### Which biaxial strain in the (001) plane puts the maximum atomic spin moment of FeCoNiCu (Pmm2) where we want it

The question is at which biaxial strain in the (001) plane the maximum atomic spin moment of FeCoNiCu (Pmm2) reaches 2.59 μB, within 0.01 μB. I answered it with PBEsol calculations in Quantum ESPRESSO 7.5. The settings available are -1.5, 0, +1.5 and +3 %. No other values can be run.

At 0 % the result is 2.56 μB.

This falls short of the target. To find out which way to move, the next run is at +1.5 %, and it comes out at 2.59 μB. The result is within the tolerance around the target, which ends the search after two runs.